Finding the strain along [010] under uniaxial stress that sets the mean nearest-neighbour distance of Mg4ZnPd (C2/m)

At which strain along [010] under uniaxial stress does the mean nearest-neighbour distance of Mg4ZnPd (C2/m) reach 2.7818 Å, within 0.0005 Å? Calculations with PBE in SIESTA answer this. The choice of setting is limited to -1, -0.5, 0, +0.5 and +1 %.

First run: 0 %. Result: 2.7780 Å. At this point the value is too low. The next setting follows from a known fact: stretching a crystal usually moves its atoms apart. So we take +0.5 %. This gives 2.7802 Å.

A linear estimate from the last two runs gives about +0.86 %. The closest setting we can use is +1 %. The result is 2.7828 Å. No available setting hits 2.7818 Å. It lies between the results for +0.5 % and +1 %, and both are outside the tolerance. The best is +1 %, with 2.7828 Å. A straight line between the two results gives about +0.81 %.